r2SCAN calculations in the unnamed code, one candidate at a time, seek a transverse speed of sound of 1.834 km/s (within 0.100 km/s) among 15 crystals of space group Cm. Earlier calculations provide the volume per atom of every candidate, listed below.

```
candidate     volume per atom (Å³)
Si7Ge4Sn                      22.0
ZnCd3Te2SeS                   29.3
Sc2AlIn3N6                    14.2
Sn4TeSe2S5                    26.0
Si7Ge4Pb                      22.3
YSc4InN6                      12.2
Sc2SiGeO7                     12.0
Al5Ga3Sb4As4                  26.6
FeCoNi4Pt3                    12.5
W2P3N                         14.6
SiGe6Sn4C                     24.0
Al2B4Sb2AsP3                  17.2
HfTi2Pb3O9                    13.3
CdAg2PbTeS3                   27.4
ZnCdTe2                       31.7
```

The choice is guided by earlier results for crystals of space group Cm: where the volume per atom is larger, the transverse speed of sound is mostly lower.

Starting with HfTi2Pb3O9 gives 2.248 km/s.

Too high. Next is Al2B4Sb2AsP3, whose volume per atom is larger at 17.2 Å³, giving 4.388 km/s.

The result for Al2B4Sb2AsP3 goes the wrong way, showing that volume per atom is not all that counts. The search continues. To bring the value down, ZnCd3Te2SeS with a larger volume per atom (29.3 Å³) is calculated next: 1.774 km/s.

The value falls inside the tolerance, so the search stops with this crystal.